Matching a target maximum zone-centre phonon frequency without LO shift within crystals of space group R3m

Which of 8 crystals of space group R3m has a maximum zone-centre phonon frequency without LO shift of 322.1 cm⁻¹ within 10.0 cm⁻¹? The maximum zone-centre phonon frequency without LO shift is calculated with SevenNet-l3i5 in SevenNet, one candidate at a time. The table lists the volume per atom of each candidate from previous calculations.

```
candidate	volume per atom (Å³)
K2Nb2Se3O3	20.0
Ti2GaN	13.1
AlAuHgO4	13.0
HfTi4V2N7	9.6
InTlP2	27.2
BaSrBrN	27.6
MgGa3InCdO8	12.0
Zn3Ga2O6	11.6
```

Earlier results for crystals of space group R3m show that those with a larger volume per atom mostly have a lower maximum zone-centre phonon frequency without LO shift, which guides the choice. First, Zn3Ga2O6 is calculated, giving 609.4 cm⁻¹. Too high. The next candidate has a larger volume per atom: InTlP2, at 27.2 Å³, gives 314.7 cm⁻¹. This result is within tolerance of the target, so this is the crystal sought.